We have 9 films with (11-20) faces and want the one whose ionisation energy is 5.6 eV, give or take 0.1 eV. Using HSE06@PBE in GPAW, we compute the ionisation energy candidate by candidate. The geometries come from an earlier relaxation with PBEsol.

Here is the band gap for each candidate, taken from earlier calculations.

\begin{tabular}{lrrr}
\hline
candidate & crystal structure & film & band gap (eV) \\
\hline
NaLiCl2(11-20) & R-3m & 7.5 Å & 6.06 \\
SnPbSe2(11-20) & R-3m & 8.5 Å & 1.24 \\
LaAlH6(11-20) & R-3m & 16.1 Å & 3.20 \\
Zn2AsI(11-20) & P3m1 & 6.2 Å & 2.53 \\
BaCaS2(11-20) & R-3m & 4.2 Å & 3.62 \\
MgSiN2(11-20) & P3m1 & 9.3 Å & 3.05 \\
LaLuY2O6(11-20) & P3m1 & 3.7 Å & 4.34 \\
MgZnTe2(11-20) & P3m1 & 4.4 Å & 3.61 \\
MgZn3Se2S2(11-20) & P3m1 & 3.9 Å & 4.06 \\
\hline
\end{tabular}

Earlier results give a guide for films with (11-20) faces: when the band gap is larger, the ionisation energy is mostly higher as well.

The first candidate is NaLiCl2(11-20), and its ionisation energy comes out as 7.6 eV. Too high, so we move to a smaller band gap and try MgSiN2(11-20) (3.05 eV), which gives 5.6 eV. Close enough to 5.6 eV. This crystal is the one we were after.